We're looking through 14 tin vacancies for a defect formation energy of 11.54 eV, with a tolerance of 0.40 eV. The defect formation energy of each candidate is calculated with PBEsol in Quantum ESPRESSO as we go.

Here is the outward shift of the neighbours for every candidate, taken from earlier calculations:

\begin{tabular}{lrrr}
\hline
candidate & crystal structure & defect & mean outward shift of neighbours (Å) \\
\hline
Si2GeSn3N8 & C2 & Sn vacancy (site 2 of 2), cell of 27 atoms & -0.004 \\
SnPbO3 & cubic perovskite & Sn vacancy, cell of 39 atoms & 0.032 \\
Ge3Sn & Cm & Sn vacancy (next to 1 Ge and 3 Sn), cell of 23 atoms & -0.497 \\
GeSn3O8 & Pmmm & Sn vacancy (site 1 of 3), cell of 23 atoms & 0.113 \\
Mg2Sn & antifluorite & Sn vacancy, cell of 23 atoms & -0.103 \\
Ge2Sn3 & R3m & Sn vacancy (site 2 of 6), cell of 29 atoms & -0.628 \\
Si3Ge4Sn & R3m & Sn vacancy, cell of 31 atoms & -0.475 \\
SiSnC2 & P-4m2 & Sn vacancy, cell of 31 atoms & 0.015 \\
TaSnS2 & P6\_3/mmc & Sn vacancy, cell of 31 atoms & -0.047 \\
SiGe6Sn5 & P3m1 & Sn vacancy (site 1 of 5), cell of 35 atoms & -0.580 \\
Sn2PbTe2Se & P3m1 & Sn vacancy (next to 6 Te), cell of 23 atoms & -0.074 \\
Sn & I4/mmm & Sn vacancy, cell of 31 atoms & -0.025 \\
Zr3Sn & Pm-3n & Sn vacancy, cell of 31 atoms & -0.004 \\
Ge3Sn3N8 & Pm & Sn vacancy (site 1 of 3), cell of 27 atoms & 0.053 \\
\hline
\end{tabular}

Because earlier results for tin vacancies show a larger outward shift of the neighbours mostly paired with a higher defect formation energy, the outward shift of the neighbours guides which candidate to try.

Starting with the Sn vacancy in Ge3Sn, we get a defect formation energy of 0.89 eV.

Below the target. Next is the Sn vacancy in GeSn3O8, whose outward shift of the neighbours is larger at 0.113 Å, giving 11.69 eV.

So this is the crystal we were looking for.